The aim of this experiment is to find the biaxial strain in the (0001) plane at which MgZn4O5 (R3m) has a density of 5.18 g/cm³, with a tolerance of 0.01 g/cm³. The runs use PBEsol in the unnamed code. We can perform runs at -0.5, 0, +0.5 and +1 %, but at no other settings.

Run 1 is made at +0.5 %. It gives 5.12 g/cm³. The value so far is too low. Since stretching a crystal usually lowers its density, the next run moves to 0 %, which gives 5.15 g/cm³.

A straight line through the last two runs reaches the target at about -0.50 %. The nearest available setting is -0.5 %, which gives 5.18 g/cm³. This value satisfies the tolerance, so the protocol stops at this point.